This search seeks the strain along [010] under uniaxial stress at which the volume per atom of Li2PdO2 (Immm) equals 10.18 Å³ within 0.01 Å³, computed with r2SCAN+rVV10 in VASP. The accessible settings are restricted to -2.25, -1.5, -0.75 and 0 %.

The run at 0 % returns 10.23 Å³. The current value is too high, and stretching a crystal usually gives it more volume. The search therefore moves to -1.5 %, with 10.13 Å³.

A linear estimate from the last two runs points to about -0.75 %. We run the nearest setting, -0.75 %, and obtain 10.18 Å³. With this result within tolerance, the search for 10.18 Å³ ends.